This search looked for the biaxial strain in the (0001) plane that gave In2O3 (R-3c) a minimum direct gap of 2.38 eV, within 0.01 eV. The minimum direct gap was calculated with HSE06@PBE, using GPAW. The atomic positions and cell shapes came from an earlier relaxation with PBE. Calculations could be done only for the settings -2, -1, 0, +1 and +2 %, and no values between or beyond these were available.

I started at 0 %, which gave 2.40 eV. The value was above the target. Since one run could not show the direction, a second run was made at +1 %, which gave 2.34 eV. In the end no available setting worked. The target, 2.38 eV, was between the values from 0 % and +1 %, and both missed the tolerance. The best of these was 0 % at 2.40 eV. A linear fit between the two results suggested about +0.3 %.